Selecting single layers by minimum direct gap

The task is to identify which of 11 single layers has a minimum direct gap within 0.050 eV of 1.616 eV, calculating the minimum direct gap with revPBE in SIESTA for one candidate at a time. The table below lists the mean nearest-neighbour distance of every candidate, taken from earlier calculations.

```
candidate	mean nearest-neighbour distance (Å)
ZrBrN	2.42
MoO2	2.05
ZrNCl	2.37
WO2	2.06
V2Sn3O8	1.85
ZrSnS4	2.60
V2O5	1.71
MoS2	2.43
MoSe2	2.58
MoTe2	2.77
PtO2	2.06
```

Among single layers, a larger mean nearest-neighbour distance has mostly gone with a smaller minimum direct gap in earlier results, and the search uses this as a guide. The first candidate is WO2, with a minimum direct gap of 1.848 eV. Too high. Next is ZrNCl, whose mean nearest-neighbour distance is larger at 2.37 Å. Result: 2.083 eV. For ZrNCl, the rule of thumb fails: the result moved away from the target. The mean nearest-neighbour distance alone does not settle the matter, so the search goes on. To bring the value down, MoTe2 is chosen for its larger mean nearest-neighbour distance of 2.77 Å. It yields 0.972 eV. A linear estimate from the last two results points to a mean nearest-neighbour distance near 2.54 Å. The closest remaining candidate is MoSe2, at 2.58 Å, with 1.362 eV. The last two results, on a straight line, place the target near a mean nearest-neighbour distance of 2.46 Å. We take MoS2, the closest of the rest at 2.43 Å, and obtain 1.634 eV. This is the crystal the search was looking for.